### Biaxial strain in the (001) plane as a route to a target in-plane stress in AgIrRu2 (Pmm2)

Calculations with PBEsol in VASP are used to find the biaxial strain in the (001) plane at which AgIrRu2 (Pmm2) has an in-plane stress of 2.412 GPa. A deviation of up to 0.400 GPa is accepted. The search is limited to the settings -1, -0.5, +0.5 and +1 %, since runs are possible there and nowhere else.

The first setting is -0.5 %, and it gives -2.276 GPa.

So far the result is too low. It is known that more stretching needs more tensile stress. This points to +0.5 % as the next setting, which gives 2.163 GPa.

That meets the target within the tolerance, so the search finishes with two runs.